The question addressed was at what pressure the volume per atom of NiCu (WC type) would be 11.24 Å³, with a tolerance of 0.02 Å³. It was answered by a series of PBE calculations in GPAW 26.7.0. No settings other than 0, 2.5, 5 and 7.5 GPa could be used for the runs.

A first calculation was carried out at 0 GPa and gave 11.39 Å³. The current value was too high, and because pressure lowers the volume per atom, the search turned to the side this implied. At 2.5 GPa the result was 11.23 Å³. This value satisfied the tolerance set for the target, and the search finished after two runs in total. Interpolating between the runs, the setting for precisely 11.24 Å³ was estimated at about 2.34 GPa.